Determination of the biaxial strain in the (110) plane required for a given mean nearest-neighbour distance of BaSrZr2O6 (P4/mmm)

The target is a mean nearest-neighbour distance of 2.2345 Å for BaSrZr2O6 (P4/mmm), with a tolerance of 0.0020 Å. The biaxial strain in the (110) plane is varied between runs, each calculated with PBE in VASP. At settings other than -2.4, -1.6, -0.8 and 0 %, no runs could be done.

Starting at -1.6 %, one obtains 2.2445 Å.

The current result is too high, and stretching a crystal usually moves its atoms apart. This fixes the side on which the next setting is chosen. At -2.4 % the calculation gives 2.2335 Å.

This result is close enough to the target of 2.2345 Å, so the search stops here, after two runs in total.